Screening of films with (001) faces for a given ionisation energy

The goal is a crystal with an ionisation energy of 1.5 eV, within 0.2 eV. The candidates are 10 films with (001) faces. We compute them one after another with PBEsol in VASP 6.6.1. Previous calculations provide the band gap for all candidates. The table below collects them.

| candidate | crystal structure | film | band gap (eV) |
|---|---|---|---|
| Cs3HF2(001) | Immm | 12.8 Å | 2.51 |
| MgWO4(001) | P2/c | 7.4 Å | 2.79 |
| Cs2O(001) | Pnnm | 4.2 Å | 0.22 |
| Mg4ZnO5(001) | Immm | 14.9 Å | 1.86 |
| KSbS2(001) | C2/c | 14.6 Å | 1.19 |
| Hf3Si2O10(001) | – | 8 Å, Si at the surface | 3.36 |
| PtSnS(001) | P2_13 | 9.2 Å | 0.53 |
| HfO2(001) | I4_1/amd | 5.2 Å | 3.91 |
| NaPF6(001) | Fm-3m | 11.7 Å | 7.14 |
| Na3SbS4(001) | I-43m | 7.1 Å | 2.19 |

Earlier results for films with (001) faces show that a larger band gap mostly goes with a higher ionisation energy. This trend guides the choice of candidates. The search begins with Mg4ZnO5(001). Its ionisation energy is 4.6 eV. The value lies above the target, so we move to a smaller band gap. Cs2O(001) has 0.22 eV and gives 1.5 eV. It matches 1.5 eV within the tolerance. The search ends after two runs.